We look for the biaxial strain in the (0001) plane that brings the band gap of Ga4SeS3 (P3m1) to 0.986 eV, within 0.010 eV, using PBEsol+D3 calculations in GPAW. We can compute the crystal only at 0, +0.5, +1 and +1.5 %.

The search opens at 0 % with a result of 1.218 eV.

No setting lies past the first one, and that first run gives a value that is too high. The search therefore turns to the remaining side and tries +1 %, which produces 1.099 eV.

Drawing a straight line through the two latest points puts the target near +1.95 %. At +1.5 %, the nearest setting we can use, the value is 0.982 eV.

This result lies close enough to the target of 0.986 eV, and the search ends after three runs.